At which biaxial strain in the (001) plane does the maximum zone-centre phonon frequency without LO shift of NbP (I4_1md) reach 392.38 cm⁻¹, within 0.30 cm⁻¹? I ran PBEsol calculations in VASP to find out. For this check, the available settings are -3, -2, -1 and 0 %, so the answer has to come from one of those.

First run at 0 %: 391.44 cm⁻¹.

The value from the first run is too low, and that run used the end setting of the range. So the only settings worth trying are on the opposite side. With −1 % the result is 393.12 cm⁻¹.

The target of 392.38 cm⁻¹ lies between the results for −1 % and 0 %, which are neighbouring settings, but neither result is within the tolerance. The closest is −1 %, with 393.12 cm⁻¹. A straight line between the two results reaches the target at about −0.6 %.